**Searching crystals of four elements for a target volume per atom**

The task is to find which of 14 crystals of four elements has a volume per atom of 11.831 Å³, to within 0.500 Å³. We work through the candidates one by one. The calculations use LDA in SIESTA 5.4.2.

The mean atomic mass of each candidate is already known. It is listed below.

| candidate | mean atomic mass (u) |
|---|---|
| BePbTeS (R3m) | 94 |
| ZrPt3Te3Se5 (P3m1) | 121 |
| TaW3Te3Se5 (Pm) | 126 |
| Ga2BSbAs2 (P3m1) | 70 |
| Cu2IrReN6 (R-3) | 59 |
| NbVIr2O8 (Pmmm) | 55 |
| ReW2MoTe8 (Pm) | 139 |
| Zr2SiGeO8 (I-4m2) | 34 |
| CoNiPt2Ge4 (Pm) | 100 |
| SiSnPbC (R3m) | 92 |
| Sc2TaNbO8 (Immm) | 41 |
| AlGaIn3N5 (R3m) | 51 |
| CoPdTe2Se2 (P2/m) | 96 |
| YSc2AlN4 (C2/m) | 33 |

The choice was guided by earlier results for crystals of four elements. In that group, those with a higher mean atomic mass mostly have a larger volume per atom. The first candidate is BePbTeS. Its volume per atom comes out as 22.074 Å³. Since the result is too high, we look for a lower mean atomic mass. YSc2AlN4 has 33 u. Its result is 11.138 Å³. Fitting a straight line to the last two results, we expect the target at a mean atomic mass of about 37 u. The best match left is Zr2SiGeO8, with 34 u. This gives 11.120 Å³. Zr2SiGeO8 did not behave as expected. Its result is further from the target. This shows that mean atomic mass is not the only factor. We keep searching. Since the result is too low, we look for a higher mean atomic mass. Sc2TaNbO8 has 41 u. Its result is 11.495 Å³. It meets the target within the tolerance. The search needed four runs to find this crystal.